Searching crystals of four elements for a chosen minimum direct gap

In this example, the question is which of 12 crystals of four elements has a minimum direct gap of 4.1 eV, within 0.1 eV. We calculate the minimum direct gap for one candidate at a time, using LDA in GPAW. As a preparation step, all crystal structures were relaxed with PBEsol. We already know the mean atomic mass of all candidates. It is listed below.

```
candidate,mean atomic mass (u)
Mg2SiSnO6 (R3),29
SiGe2SnO8 (Cmmm),35
LiLaTi2O6 (Amm2),34
Ga4InAs2P3 (Cm),64
Zn3Sn2Te4Se (Cm),102
ScGaIn2N4 (Cm),50
KNaTa2O6 (Amm2),52
AlGa2As2P (P3m1),58
Al4Sb2AsP (I-42m),57
CsLuSn2O6 (I-42m),64
ZrHfPb2O6 (I4mm),78
YScAl2O6 (R32),28
```

Earlier results for crystals of four elements show that those with a higher mean atomic mass mostly have a smaller minimum direct gap. We can use this to guide the choice.

1. We begin with CsLuSn2O6. Its calculated minimum direct gap is 0.8 eV.
2. Because the result is too low, we choose YScAl2O6, whose mean atomic mass of 28 u is lower. Its result is 4.0 eV.

This is the crystal we were looking for, so the search is finished.